## AlIn4Sb5 (Imm2): matching a target mean nearest-neighbour distance by adjusting the shear strain between [100] and [001]

We want to find the shear strain between [100] and [001] that brings the mean nearest-neighbour distance of AlIn4Sb5 (Imm2) to 2.7546 Å, give or take 0.0005 Å, using PET-OMAD-S in UPET 0.3.1. Runs can be done at 0, +1.12, +2.25 and +3.38 %, but not at any setting in between or beyond.

A first calculation at 0 % yields 2.7576 Å. The value from the first run, taken at one end of the settings, is too high. Settings on one side are all that is left to try. Next comes +1.12 %, giving 2.7547 Å. This lies within the tolerance, and we stop here after two runs.